### Finding the right biaxial strain in the (001) plane for a chosen density in HfTiO4 (I-4m2)

At which biaxial strain in the (001) plane does the density of HfTiO4 (I-4m2) reach 6.35 g/cm³, to within 0.01 g/cm³? Calculations with PBEsol in VASP can answer that. Here the choice is restricted: a run can be set up at -1, 0, +1 and +2 %, but nowhere else.

At -1 %, the starting point, the result is 6.43 g/cm³. It is well established that stretching a crystal usually lowers its density. Given that the current value is too high, 0 % is the natural next choice, and it yields 6.40 g/cm³. By a linear estimate from the last two runs, the target lies near +1.7 %. The run at +2 %, the nearest setting available, gives 6.31 g/cm³. Going by a straight line through the last two runs, the target should be near +1.1 %. The nearest setting, +1 %, produces 6.35 g/cm³. This lands close enough to the target of 6.35 g/cm³, and the search stops there.